For GaP (zinc blende), we need the share of P replaced by As at which its lattice parameter a comes to 5.5381 Å within 0.0100 Å. We find it with LDA runs in SIESTA 5.4.2. Runs can only be done at 0, 25, 50, 75 and 100 %.

We start at 100 % and obtain 5.6484 Å.

Starting from an extreme setting left just one direction open once the first value proved too high. Next in line is 75 %, which yields 5.5910 Å.

Drawing a straight line through the last two points puts the target near 52 %. We run the closest available setting, 50 %, and get 5.5340 Å.

Since this falls within the tolerance, no further run is needed.